Using VASP 6.6.1 with PBE, the search determines the biaxial strain in the (110) plane at which the mean nearest-neighbour distance of CaLaAlO4 (I4mm) equals 2.096 Å, within a tolerance of 0.002 Å. Runs are possible only at the following settings: 0, +1, +2 and +3 %.

At 0 %, the starting point, the result is 2.067 Å.

It is known that stretching a crystal usually moves its atoms apart. With the value so far too low, the workflow continues on the side this indicates and calculates +1 %, which yields 2.081 Å.

A linear estimate based on the last two runs gives about +2.1 %, and the run at the nearest available setting, +2 %, results in 2.096 Å.

With this, the target of 2.096 Å is met within the tolerance, and no further runs are needed.